Among 13 crystals of space group Pmmn that contain oxygen, we look for one whose band gap equals 1.5 eV to within 0.2 eV. The band gap is calculated with PBEsol in VASP 6.6.1, one candidate after another. Before starting, we list the formation energy of each candidate, which is known from earlier calculations.

| candidate | formation energy (eV/atom) |
|---|---|
| RbV2O5 | -2.433 |
| CaMgO2 | -2.863 |
| MgHgO2 | -1.455 |
| SnPbOF2 | -1.890 |
| Ta3AgO8 | -2.506 |
| ZnCuO2 | -0.888 |
| Li2VAlO4 | -2.438 |
| KTa3O8 | -2.824 |
| CaZnO2 | -2.197 |
| HfGeO4 | -2.491 |
| MgSnO2 | -1.781 |
| Ca2Mg2OF6 | -3.530 |
| MgZnO2 | -2.107 |

Among crystals of space group Pmmn that contain oxygen, a higher formation energy has mostly gone together with a smaller band gap in earlier results. We use this trend to decide which candidate to try next.

The search opens with RbV2O5, whose calculated band gap is 0.3 eV. As the last result is too low, we pick CaMgO2, whose formation energy of -2.863 eV/atom is lower, and find 4.3 eV. A linear estimate from the last two results places the target near a formation energy of -2.562 eV/atom. Among those left, Ta3AgO8 comes closest with -2.506 eV/atom, and the calculation gives 1.5 eV. The result lies close enough to the target of 1.5 eV, and this crystal is therefore the one sought.